**Search for the pressure at which PbClF (P4/nmm) reaches a target lattice parameter a**

It is to be determined at which pressure the lattice parameter a of PbClF (P4/nmm) reaches 4.03 Å, within 0.01 Å. This is answered by calculations with PET-OMAD-S in UPET. No setting other than 0, 2, 4 and 6 GPa can be used in a run.

The search is started at 4 GPa, where 4.00 Å is found.

So far the result is too low. It is known that pressure usually shortens the lattice parameters. The search is therefore moved to 2 GPa, and 4.03 Å is obtained.

With this result inside the tolerance, the search is complete after two runs.